For MgCd2Se3 (P3m1), the share of Cd replaced by Zn is sought at which the lattice parameter c equals 10.022 Å to within 0.030 Å. The lattice parameter c is calculated with PET-MAD-S 1.6 using UPET. Only the settings 0, 33.3, 66.7, 83.3 and 100 % were available for the calculations.

The series began at 66.7 %, with a result of 10.153 Å. The value exceeds the target, and one run alone does not indicate the direction. A second run at 33.3 % gave 10.315 Å.

A linear estimate from the last two results places the target near 94 %. The run at 100 %, the closest setting available, gave 10.009 Å. The result agrees with the target of 10.022 Å within the tolerance, so no further runs are needed. The search took three runs.